**Finding the strain along [100] under uniaxial stress that gives YInN2 (C2/m) a chosen density**

I tried to determine the strain along [100] under uniaxial stress at which YInN2 (C2/m) reaches a density of 6.953 g/cm³, allowing a deviation of 0.007 g/cm³. All runs were done with MACE-MPA-0 in MACE. Runs were possible only at -2, -1, 0, +1 and +2 %, so I had to choose from these values.

I started at -1 % and got 6.920 g/cm³. Because stretching a crystal usually lowers its density, and my value was too low, I tried -2 % next and obtained 6.955 g/cm³.

That is close enough to the target of 6.953 g/cm³, and the search ended after two runs. If I interpolate between the runs, exactly 6.953 g/cm³ would be reached at about -1.94 %.